We search 12 crystals of space group C2/m for a minimum direct gap of 5.09 eV. The tolerance is 0.10 eV. Candidates are calculated one after the other with PBE in SIESTA. The structures come from an earlier relaxation with r2SCAN. The mean atomic mass is known for every candidate. It is listed below.

| candidate | mean atomic mass (u) |
|---|---|
| Ge8Te3Se2S3 | 76.12 |
| Sc2AlIn2N5 | 41.66 |
| TiGe3O8 | 32.81 |
| Al2O3 | 20.39 |
| Mg4ZrHfO8 | 35.35 |
| Mg4HfTiO8 | 32.25 |
| Pb6SeS5 | 123.54 |
| BiS2 | 91.03 |
| Sc4InN5 | 36.47 |
| ScAlCu2O4 | 32.88 |
| Sc2O3 | 27.58 |
| ZrHfTi2O8 | 41.12 |

The choice follows a trend from earlier results for crystals of space group C2/m: where the mean atomic mass is higher, the minimum direct gap is mostly smaller.

The search begins with Mg4HfTiO8, which gives 3.02 eV. Since the value is too low, we try Al2O3. Its mean atomic mass of 20.39 u is lower. The result is 5.03 eV. It meets the target within the tolerance. The search ends after two runs.